### Search over share of Ge replaced by Sn for a given lattice parameter a of GeSb2Te2Se2 (single layer)

At which share of Ge replaced by Sn does the lattice parameter a of GeSb2Te2Se2 (single layer) come to 4.2911 Å, within 0.0060 Å? Calculations with CHGNet 0.3.0 in the chgnet package are used to answer this. No runs can be made at settings other than 0, 33.3, 66.7 and 100 %.

A first run at 100 % yields 4.3078 Å. The first run used the setting at one end of the range. Its value was too high. Only settings on one side are left, so 33.3 % is next. It gives 4.2219 Å. The next run is placed at 66.7 %, between 33.3 % and 100 %, whose results enclose the target. It gives 4.2916 Å. The value falls inside the tolerance, which ends the search. From interpolation between the calculated points, 4.2911 Å corresponds to roughly 66.5 %.